### InCuSe2 (I-42d): adjusting the share of Se replaced by S to obtain a set lattice parameter c

This search looked for the share of Se replaced by S that gave InCuSe2 (I-42d) a lattice parameter c of 11.617 Å, within 0.030 Å. The lattice parameter c was calculated with PBEsol, using the unnamed plane-wave code. For this question, the available settings were 0, 25, 50, 75 and 100 %, and each run used one of these values.

The first setting tried was 50 %, and the result was 11.311 Å. The value was below the target. Since one run could not show the direction, a second run was made at 75 %, which gave 11.185 Å. Since the last step went in the wrong direction, the next run was made on the other side, at 0 %, and gave 11.599 Å. This was within the tolerance of the target, so the search ended.